The task is to find, among 11 crystals that contain scandium, a crystal with a minimum direct gap of 3.361 eV, within 0.090 eV. Each candidate is calculated in turn with r2SCAN0 in VASP. The geometries used here come from an earlier relaxation with PBEsol. For every candidate, the mean atomic mass is already known and listed here.

```
candidate   structure  mean atomic mass (u)
ScAlFe2O6          R3                    28
Sc2GaInO6       P-6m2                    37
ScInN2            R3m                    47
ScBiTeO2         I4mm                    83
ScInSi2O7          C2                    30
ScInCu2O4       P-3m1                    44
YScAlN3          P3m1                    34
ScNbO4          P-4m2                    34
ScTaO4          P-4m2                    48
Sc2AlGaSe6         R3                    66
Sc2GaInO6       P-3m1                    37
```

In earlier results for crystals that contain scandium, mean atomic mass and minimum direct gap mostly move in opposite directions: a higher mean atomic mass tends to mean a smaller minimum direct gap. For ScNbO4, the first candidate, we obtain 4.665 eV. Too high. We move to ScInN2, whose mean atomic mass is higher at 47 u, and get 3.328 eV. This is close enough, so the search ends with this crystal after two runs.